# Search over strain along [0001] under uniaxial stress for a set mean nearest-neighbour distance in Zn4SeS3 (P3m1)

Question: which strain along [0001] under uniaxial stress brings the mean nearest-neighbour distance of Zn4SeS3 (P3m1) to 2.3086 Å, within 0.0010 Å? Method: LDA in VASP. The choice of setting is limited to -1, 0, +1 and +2 %.

First run: 2.3217 Å at +2 %.

The value so far is too high. It is known that stretching a crystal usually moves its atoms apart. The next setting is therefore 0 %. It gives 2.3084 Å.

The search ends here, after two runs. The result is within the tolerance.